Finding the thickness of a film with (11-20) faces that gives HfWN2 (P-6m2) a wanted density of states near the Fermi level

Using PBE in Quantum ESPRESSO 7.5, we calculate the density of states near the Fermi level of HfWN2 (P-6m2) at several values of the thickness of a film with (11-20) faces until it reaches 0.55 states/eV per atom, within 0.02 states/eV per atom. Calculations are available only at 4.4, 5.9, 7.4 and 8.8 Å, so the answer has to be chosen from among these settings.

At 4.4 Å, the first run gives a value of 0.79 states/eV per atom. We started at one end of the available settings, and the value there is too high. Only the settings on the opposite side can help, so the next run uses 5.9 Å and yields 0.69 states/eV per atom. The last step went the right way but not far enough, so the next run is at 7.4 Å, further on. It gives 0.56 states/eV per atom. That is close enough to the target, and the search is complete after three runs.